Aim: find which of 12 crystals that contain oxygen reaches a density of 3.15 g/cm³, give or take 0.20 g/cm³. Method r2SCAN, program VASP, one crystal at a time. For all candidates the mean atomic mass is known beforehand, as listed here:

| candidate | mean atomic mass (u) |
|---|---|
| LuAlO3 (P6_3/mmc) | 49.99 |
| Hf2TiTaO8 (P2) | 59.48 |
| IrWO4 (I4_1md) | 73.34 |
| Ba3Ta2NiO9 (P-3m1) | 65.10 |
| ZrTiSn2O6 (Amm2) | 47.25 |
| ZrAl2O5 (Cmcm) | 28.15 |
| CaBe3O4 (I-42m) | 16.39 |
| BaMgZrHfO6 (I-4) | 52.73 |
| VWO4 (P2_1) | 49.80 |
| TiWO4 (Pmmm) | 49.28 |
| Sn2SO3 (R-3m) | 52.91 |
| GeS2O6 (P2_1/c) | 25.86 |

For crystals that contain oxygen, earlier results suggest that the density is mostly higher where the mean atomic mass is higher. I pick candidates on that basis. The first crystal I calculate is Sn2SO3, with a density of 5.31 g/cm³. Too high. I switch to a lower mean atomic mass, choosing ZrTiSn2O6 at 47.25 u: 5.70 g/cm³. For ZrTiSn2O6 the value went the wrong way despite its mean atomic mass, so the rule of thumb does not hold every time. The search continues. Since the value is too high, I pick ZrAl2O5, whose mean atomic mass is lower at 28.15 u. Result: 4.20 g/cm³. Since the value is too high, I pick CaBe3O4, whose mean atomic mass is lower at 16.39 u. Result: 3.12 g/cm³. This is the crystal sought. Search finished after four runs.